The question is at which biaxial strain in the (001) plane the density of KTaO3 (cubic perovskite) reaches 6.816 g/cm³, within 0.010 g/cm³. I answered it with PET-MAD-S 1.6 calculations in UPET. Runs are limited to -0.75, 0, +0.75 and +1.5 %, and no other settings are available.

The first run, at 0 %, gives 6.987 g/cm³. The value so far is too high. Since stretching a crystal usually lowers its density, the next setting to try is +1.5 %, which gave 6.820 g/cm³. That sits within the tolerance of the target, so no further runs are needed. Total: two runs.